### Choosing the pressure for a desired minimum direct gap in Mg2SiO4 (I4/mmm)

This section determines the pressure for which Mg2SiO4 (I4/mmm) attains a minimum direct gap of 7.00 eV, to within 0.03 eV, using G0W0@PBE calculations in VASP. The geometries were taken from an earlier relaxation with PBE. The calculations are possible at the settings 0, 2.5, 5 and 10 GPa and at no others.

Starting at 0 GPa, the calculation returns 6.49 eV. With the first run at an extreme setting and its value too low, all remaining choices lay on one side. Of these, 2.5 GPa was taken next. Its result was 6.63 eV. A linear estimate from the last two points puts the target at roughly 9.1 GPa. The next run is therefore made at 10 GPa, the nearest available setting, and gives 7.01 eV. The result of 7.01 eV at 10 GPa is within the tolerance, and 10 GPa is taken as the answer. In all, three runs were needed.